**Screening crystals that contain gallium by minimum direct gap**

Here we go through 8 crystals that contain gallium, calculating the minimum direct gap of one at a time with r2SCAN+rVV10+SOC in the unnamed code, until one reaches 0.8 eV within 0.1 eV.

From earlier calculations, the candidates have the following formation energies.

| candidate | structure | formation energy (eV/atom) |
|---|---|---|
| LiMg2GaS4 | I-42m | −1.47 |
| YSc2Ga2N5 | Imm2 | −1.29 |
| Mg2GaAuS4 | I-42m | −1.09 |
| Ga3InSe4 | P3m1 | −0.65 |
| Ga3InTe4 | P3m1 | −0.40 |
| Mg2GaAgS4 | I-42m | −1.19 |
| KMg2GaS4 | I-42m | −1.42 |
| Ga3InS4 | P3m1 | −0.79 |

Earlier work on crystals that contain gallium shows that their minimum direct gaps mostly fall as their formation energies grow, so the formation energy of a candidate is a fair guide to its minimum direct gap.

For Ga3InS4, the first candidate, the minimum direct gap is 1.8 eV.

Since the value is too high, we move to Ga3InTe4, which has a higher formation energy (−0.40 eV/atom). The result is 0.8 eV.

This is the crystal we were after, which ends the search after two runs.